To find the biaxial strain in the (110) plane that gives YNi2B2C (I4/mmm) a volume per atom of 11.094 Å³ (within 0.030 Å³), I ran CP2K 2026.2 with PBE at several settings. We can only run it at -1.5, 0, +1.5 and +3 %.

At -1.5 %, the result was 10.667 Å³. The value is too low. From physics, stretching a crystal usually gives it more volume. So the next run uses 0 %. The result is 10.877 Å³. From the last two runs, a linear estimate gives roughly +1.5 %. So I ran +1.5 %, the nearest setting. That gave 11.107 Å³. This lies within the tolerance of the target. The search took three runs.